**Finding a crystal with a set band gap among crystals that contain gallium**

Task: among 15 crystals that contain gallium, find one with a band gap of 0.76 eV ± 0.09 eV. Each candidate is calculated separately with PBE+D3(BJ) in GPAW.

Earlier calculations give the following mean nearest-neighbour distances for the candidates.

| candidate | mean nearest-neighbour distance (Å) |
|---|---|
| Al3Ga5S8 (P3m1) | 2.34 |
| Al3Ga5Te8 (P3m1) | 2.58 |
| GaGeSnSb3Te8 (Pm) | 2.92 |
| Zn2Ga2Te5 (P-3m1) | 2.79 |
| ScGaCl6 (R3) | 2.41 |
| AlGaO3 (Pmn2_1) | 1.76 |
| GaAuSeS (P-6m2) | 2.44 |
| LiGaSb2Se5 (P3m1) | 2.69 |
| Ga7InSe4S4 (Cm) | 2.42 |
| GaCuI3Br (Cm) | 2.69 |
| Al2Ga2In4Se5S3 (Pm) | 2.46 |
| Ta2GaBiSe8 (P2) | 2.55 |
| Ga2SeS (P2_1/m) | 2.43 |
| Ga3Te2Se (C2/m) | 2.53 |
| GaInS2 (Pm) | 2.39 |

Earlier results for crystals that contain gallium show that those with a larger mean nearest-neighbour distance mostly have a smaller band gap. This guides the choice of candidates.

We start with GaGeSnSb3Te8 and obtain 0.00 eV. Since that is too low, LiGaSb2Se5, with a smaller mean nearest-neighbour distance of 2.69 Å, is next. Result: 0.00 eV. The result is below the target. We move to a smaller mean nearest-neighbour distance and take Al2Ga2In4Se5S3 (2.46 Å), which gives 0.91 eV. A straight line through the last two results gives a target mean nearest-neighbour distance of about 2.50 Å. Ga3Te2Se, at 2.53 Å, is the closest one left and yields 0.78 eV. Ga3Te2Se meets the target with 0.78 eV, after four runs.